For YPtSb (half-Heusler), the share of Y replaced by Sc required for a density of 9.642 g/cm³ within 0.005 g/cm³ is located by successive PET-OMAD-S runs in UPET. Calculations are available only at the following settings: 0, 25, 50, 75 and 100 %.

The search starts at 100 %, giving 9.558 g/cm³.

An extreme setting was tried first. Its result was too low, which leaves only the settings on one side of it. Of these, 50 % is run next and gives 9.618 g/cm³.

A linear fit to the two most recent results places the target near 30 %. At 25 %, the nearest setting available, the result is 9.642 g/cm³.

With this result inside the tolerance, the search concludes after three runs.